## Finding the biaxial strain in the (0001) plane that gives Mn5Si3 (P6_3/mcm) a desired in-plane stress

To find out which biaxial strain in the (0001) plane gives Mn5Si3 (P6_3/mcm) an in-plane stress of 2.422 GPa, within 0.500 GPa, we carry out a series of PBEsol calculations in VASP. Calculations are available only at the following settings: -1, -0.5, +0.5 and +1 %.

We begin at +1 % and obtain 5.201 GPa. With the result too high, we can rely on a simple physical fact: more stretching needs more tensile stress. The setting that this suggests next is +0.5 %, and it gives 2.676 GPa. With that, the target is met within the tolerance, and the search ends.